The aim is a crystal with a longitudinal speed of sound of 6.474 km/s, within 0.100 km/s, chosen from 9 crystals that contain tellurium. Candidates are calculated one by one with MACE-MPA-0+D3(BJ) in MACE.

The table below lists the volume per atom of every candidate, taken from earlier calculations.

```json
[
  {"candidate": "Ba4TeSe3", "structure": "Pm-3m", "volume per atom (Å³)": 37.65},
  {"candidate": "Mg2Cd6Te3Se4S", "structure": "Cm", "volume per atom (Å³)": 30.12},
  {"candidate": "Au2HgSiTe4", "structure": "I-42m", "volume per atom (Å³)": 30.53},
  {"candidate": "HfTeO4", "structure": "Cmmm", "volume per atom (Å³)": 13.47},
  {"candidate": "Zn3Hg3Te5S", "structure": "P3m1", "volume per atom (Å³)": 30.35},
  {"candidate": "Li2TiTeO6", "structure": "R3", "volume per atom (Å³)": 10.04},
  {"candidate": "TeSeO6", "structure": "P2_1/c", "volume per atom (Å³)": 11.15},
  {"candidate": "Hg7Te5SeS", "structure": "Cm", "volume per atom (Å³)": 33.11},
  {"candidate": "ZnCd2Te2S", "structure": "P3m1", "volume per atom (Å³)": 29.74}
]
```

Within crystals that contain tellurium, earlier results point to a trend: the volume per atom and the longitudinal speed of sound mostly move in opposite directions. I choose the next candidate with this in mind.

My first choice is Ba4TeSe3, with a result of 3.767 km/s. Since the value lies below the target, I choose a crystal with a smaller volume per atom. This is ZnCd2Te2S (29.74 Å³), which gives 3.183 km/s. With ZnCd2Te2S the value went the wrong way, contrary to the rule of thumb. Clearly the volume per atom does not decide everything, and the search continues. Since the value lies below the target, I choose a crystal with a smaller volume per atom. This is TeSeO6 (11.15 Å³), which gives 6.480 km/s. That meets the target 6.474 km/s within the tolerance, so the search ends with this crystal.